## Finding the biaxial strain in the (001) plane that gives OsO2 (rutile) a target density of states near the Fermi level

Calculations with PBE in GPAW are used to find out at which biaxial strain in the (001) plane the density of states near the Fermi level of OsO2 (rutile) equals 0.63 states/eV per atom, to within 0.01 states/eV per atom. The crystal structures used here were relaxed beforehand with PBEsol. No run can be made at settings other than 0, +1, +2 and +3 %.

At 0 %, the first calculation gives 0.45 states/eV per atom. Because the first run was made at an extreme setting and came out too low, every remaining choice lies on one side of it. The workflow therefore moves to +1 %, and this run returns 0.49 states/eV per atom. The last step went the right way but not far enough, so the next run is at +3 %, further on. It gives 0.63 states/eV per atom. The search is complete after three runs, because this value is within the tolerance.